## Searching films with (110) faces that contain arsenic for a target ionisation energy

The task is to identify which of 12 films with (110) faces that contain arsenic reaches an ionisation energy of 5.334 eV within 0.030 eV. Calculations with r2SCAN in the unnamed code treat one candidate at a time. Earlier calculations provide the mean nearest-neighbour distance for all candidates. These values are collected below.

```
candidate         crystal structure                     film  mean nearest-neighbour distance (Å)
Cd2Ge2BiAs3(110)                  –   8 Å, Bi at the surface                                2.504
PdAsSe(110)                   P2_13                    4.3 Å                                2.404
Cd2Ge2As3N(110)                   –    8 Å, N at the surface                                2.210
Co2As2O7(110)                  C2/m                    5.0 Å                                1.745
InAs(110)               zinc blende                   15.1 Å                                2.631
BeSnAs2(110)                  I-42d                    4.0 Å                                2.294
In2SbAs(110)                  I-42d                   13.4 Å                                2.685
In2AsP(110)                   I-42d                   17.2 Å                                2.567
BAs(110)                zinc blende                   10.2 Å                                2.038
Ga2SbAs(110)                      –   9 Å, As at the surface                                2.518
Sr2ZnAsP(110)                Cmc2_1                    4.1 Å                                2.577
Be5Sn5As4P6(110)                  –  10 Å, As at the surface                                2.252
```

Within films with (110) faces that contain arsenic, earlier results link a larger mean nearest-neighbour distance to a smaller value of ionisation energy in most cases. The candidates are chosen accordingly.

1. The search starts with Cd2Ge2As3N(110), whose ionisation energy comes out as 5.097 eV.
2. Too low a value calls for a smaller mean nearest-neighbour distance, so BAs(110) (2.038 Å) follows. It gives 5.351 eV.

The crystal therefore meets the requirement, and no further candidate is examined.